**Young's modulus of crystals of space group Cm: search for a target value**

Among 11 crystals of space group Cm, one with a Young's modulus of 386 GPa, within 7 GPa, was sought. Each candidate was calculated in turn with PBEsol in the unnamed code.

Each candidate's mean nearest-neighbour distance, known from previous calculations, is shown in the table below.

```
candidate	mean nearest-neighbour distance (Å)
Al5InSbAs4P	2.450
Al3In5As4P4	2.473
SiGeSnN4	1.903
Mg2Zr3TiO10	1.980
Si8SnC3	1.939
Si4GeSn2C5	1.963
In3Sn	2.857
AlGa2InO6	1.889
AlInBSb3	2.438
Ga3In3Sb5As	2.615
Al3In3SbAs4P	2.480
```

Previous results for crystals of space group Cm indicated that the Young's modulus mostly fell as the mean nearest-neighbour distance rose, those with a larger mean nearest-neighbour distance having a lower Young's modulus. The search followed this.

In3Sn came first and gave a Young's modulus of 33 GPa. Since the value fell short of the target, SiGeSnN4, with its smaller mean nearest-neighbour distance of 1.903 Å, was taken next, giving 382 GPa. The crystal sought had been found, after two runs.